## Search among crystals that contain lithium for a given band gap

This search covers 9 crystals that contain lithium, and the aim is a band gap of 1.8 eV within 0.2 eV. Candidates are calculated one by one with HSEsol in the unnamed plane-wave code. Structures used here come from an earlier relaxation with PBEsol. The following table gives the mean atomic mass of each candidate, which is already known.

\begin{tabular}{lrr}
\hline
candidate & structure & mean atomic mass (u) \\
\hline
LiAsP3HO10 & C2 & 21 \\
Na2LiCuTe2 & P-6m2 & 62 \\
LiCuAg2Se2 & P-6m2 & 74 \\
Na2LiCuSe2 & P-6m2 & 46 \\
Li2LuInO4 & I-4m2 & 46 \\
LiCoO2 & R-3m & 24 \\
NaLiCr2F8 & Immm & 24 \\
Na2LiCuS2 & P-6m2 & 30 \\
Li3CrS4 & P-43m & 25 \\
\hline
\end{tabular}

Guiding the choice is a trend seen in earlier results for crystals that contain lithium, where a higher mean atomic mass mostly goes with a smaller band gap. The first candidate is LiCoO2, with a band gap of 4.1 eV. This is too high, so a crystal with a higher mean atomic mass is next: Na2LiCuSe2, with 46 u. It gives 1.5 eV. Since the result is below the target, the next candidate has a lower mean atomic mass. The choice is Na2LiCuS2 (30 u), which gives 1.8 eV. Its value matches the target of 1.8 eV within the tolerance, so the search ends here.